We want to find the biaxial strain in the (0001) plane at which the volume per atom of Cd3SeS2 (P3m1) reaches 27.0 Å³, within 0.1 Å³. We answer this with calculations using PBE in VASP. The runs are limited to -3, -2, -1 and 0 %.

We begin with a run at -3 %. It gives 26.3 Å³. The result was too low, so the setting had to change. From physics, stretching a crystal usually gives it more volume. This points to -2 %, which gave 26.7 Å³. Fitting a straight line to the last two runs, we expect the target at about -1.2 %. We run at -1 %, as close as we can get. The result is 27.0 Å³. That is close enough to the target of 27.0 Å³. The search stops here.